The task is to find the biaxial strain in the (001) plane at which the density of NaSb (P4/mmm) reaches 4.74 g/cm³, within 0.02 g/cm³. Calculations with PBEsol in VASP answer it. Settings are fixed in advance. They are -1, 0, +1 and +2 %, and runs are possible at these only.

At 0 %, the first calculation gives 4.77 g/cm³. So far the result is too high. Since stretching a crystal usually lowers its density, the search moves to +2 %. That run gives 4.62 g/cm³. The results at 0 % and +2 % bracket the target. So +1 %, which lies between, is tried next. It gives 4.69 g/cm³. 0 % and +1 % are neighbouring settings. The target of 4.74 g/cm³ lies between their results. Neither result is within the tolerance. The closest is 0 %, at 4.77 g/cm³. A straight line between the two results reaches the target at about +0.4 %.